Calculations with PBEsol in Quantum ESPRESSO 7.5 were made to find at which biaxial strain in the (001) plane the volume per atom of TiMoP (Pmn2_1) would come to 14.43 Å³, with a tolerance of 0.03 Å³. No settings other than -1.2, 0, +1.2 and +2.4 % could be used for the runs.

A first run was made at 0 %. It gave 13.99 Å³. The value obtained so far was too low. Since stretching a crystal usually gives it more volume, the next run used +1.2 %, which gave 14.20 Å³.

A straight line through the last two runs reached the target at about +2.5 %. The nearest available setting was +2.4 %, which gave 14.43 Å³. Since the value was within the tolerance, the search concluded, having required three runs in all.